Task: among 11 crystals of four elements, find one with a Debye temperature of 419.1 K, within 9.0 K. Each candidate is calculated separately with SevenNet-0 in SevenNet 0.13.0. Earlier calculations give the mean nearest-neighbour distance of each candidate, listed in the table below.

| candidate | mean nearest-neighbour distance (Å) |
|---|---|
| Bi4TeSeO4 (Cmmm) | 2.56 |
| Sc2AlInO6 (P-6m2) | 2.02 |
| Al4NiPtIr2 (Pm) | 2.54 |
| BaZnNF (P4/nmm) | 2.40 |
| Cd7HgTe2S6 (P3m1) | 2.61 |
| Li2NbVO6 (Amm2) | 1.85 |
| Al4NiAgRu2 (R-3m) | 2.51 |
| Ti3CoPd2Ge3 (Amm2) | 2.49 |
| TiV2CrO8 (C2/m) | 1.79 |
| BaLaAlO4 (I4mm) | 2.14 |
| Na3Y3Se2S4 (P-1) | 2.81 |

Earlier results for crystals of four elements show that those with a larger mean nearest-neighbour distance mostly have a lower Debye temperature, and this guides the choice.

As a first candidate, Sc2AlInO6 gives 557.6 K. Too high. A larger mean nearest-neighbour distance is needed, so BaZnNF (2.40 Å) is next, giving 235.7 K. Next, a linear estimate from the last two results gives a mean nearest-neighbour distance of about 2.18 Å, so BaLaAlO4 (2.14 Å) is calculated. It gives 420.5 K. This crystal matches the target of 419.1 K within the tolerance, so it is the one we were looking for.